Calculations with PBE in GPAW seek the thickness of a film with (10-10) faces at which the surface energy of BN (wurtzite) equals 1.948 J/m², within 0.001 J/m². Calculations are available only at 6.6, 11.1, 15.5 and 19.9 Å.

A first calculation at 6.6 Å yields −0.607 J/m². A result that is too low at an extreme setting leaves settings on one side only. The search therefore continued with 11.1 Å. This run gave 1.948 J/m². The result lies within the tolerance. No further runs were needed.